This search covers 10 crystals of space group Cm and targets a maximum zone-centre phonon frequency without LO shift of 165.87 cm⁻¹ within 30.00 cm⁻¹. The maximum zone-centre phonon frequency without LO shift is calculated for each candidate in turn, with MACE-MPA-0 in MACE 0.3.16. Earlier calculations give the volume per atom of each candidate, listed below.

\begin{tabular}{lr}
\hline
candidate & volume per atom (Å³) \\
\hline
Ge2Sb2Te4Se & 31.557 \\
AlGa2BN4 & 9.883 \\
Ti3NbO8 & 12.836 \\
Al5NiCu2Ag2 & 15.189 \\
Zr2Hf4P5C & 16.938 \\
Sc2SiGeO7 & 12.348 \\
Fe3Co2Ni2 & 11.491 \\
Al2GaBN4 & 9.772 \\
ZrSnPb2O6 & 14.815 \\
Ge2BiSbTe5 & 33.154 \\
\hline
\end{tabular}

In earlier results for crystals of space group Cm, candidates with a larger volume per atom were mostly those with a lower maximum zone-centre phonon frequency without LO shift. This informs which one we try next. We start with Ti3NbO8, which gives 706.28 cm⁻¹. The value is above the target. The next candidate should have a larger volume per atom. Ge2BiSbTe5 has 33.154 Å³, and it gives 156.15 cm⁻¹. This is the crystal we were after, which completes the search.